Goal: find the biaxial strain in the (001) plane at which Al2CuRu (Amm2) has a mean nearest-neighbour distance of 2.531 Å, within 0.001 Å. We use PBEsol calculations in VASP. The data set covers -3, -2, -1 and 0 % and no other settings.

Run 1 is at 0 %. The result is 2.543 Å.

So far the result is too high. We know that stretching a crystal usually moves its atoms apart. This points to -1 %, which gives 2.539 Å.

A linear estimate from the last two runs gives about -3.0 %. We run at the nearest setting, -3 %, and get 2.530 Å.

This is close enough to 2.531 Å. The search is complete.